Finding the biaxial strain in the (0001) plane that gives AlN (wurtzite) the wanted in-plane stress

At which biaxial strain in the (0001) plane does the in-plane stress of AlN (wurtzite) reach -9.98 GPa, within 0.90 GPa? I ran PBE calculations in VASP to find out. Calculations were possible at -2, -1, +1 and +2 %, and at no other settings.

Starting point +1 %, result 4.31 GPa. More stretching needs more tensile stress. Given that the value is too high, -2 % is the sensible next setting, and it gives -9.75 GPa. Good enough. The search ends here, after two runs in total.